# Target density of Si5Ge2Sn3 (R3m): determination of the required pressure

For Si5Ge2Sn3 (R3m), the pressure giving a density of 4.619 g/cm³ within 0.020 g/cm³ is located with LDA calculations in CP2K. The settings available for runs are limited to 0, 1.5, 3 and 6 GPa.

The first run, at 0 GPa, gives 4.529 g/cm³. It is known that pressure raises the density. With the current value too low, 1.5 GPa was therefore chosen next, and 4.622 g/cm³ was obtained. The target of 4.619 g/cm³ is thus met within the tolerance, and the search is concluded after two runs. An exact 4.619 g/cm³ would correspond to about 1.45 GPa, as interpolated between the runs.